## GaBP2 (P3m1): solving for the pressure that yields a given lattice parameter a

We want to find the pressure at which GaBP2 (P3m1) has a lattice parameter a of 3.437 Å, give or take 0.003 Å. The runs use r2SCAN+rVV10 in VASP. Only the following settings are available for runs: 0, 1.5, 3 and 6 GPa.

At 0 GPa, the first calculation comes out at 3.498 Å. We know that pressure usually shortens the lattice parameters. With the current value too high, the workflow steps to 1.5 GPa and obtains 3.481 Å.

A straight line through the last two runs reaches the target at about 5.4 GPa. The nearest available setting is 6 GPa, which gives 3.437 Å. Since the value is within the tolerance, the workflow stops at this point.